Aim: find the strain along [100] under uniaxial stress at which ZnGa2S4 (I-4) has a transverse strain of −0.17 % (tolerance 0.03 %). Method: PBEsol, run in VASP 6.6.1. Possible settings for the runs: -1, -0.5, +0.5 and +1 % only.

Starting at +1 % gives −0.31 %. −0.5 % next, because the value is too low and a crystal that is stretched in one direction usually shrinks across it. Result: 0.16 %.

A straight line through the last two runs reaches the target at about +0.55 %. Nearest available setting is +0.5 %, which gives −0.16 %. This is close enough to −0.17 %, so the search ends here, after three runs.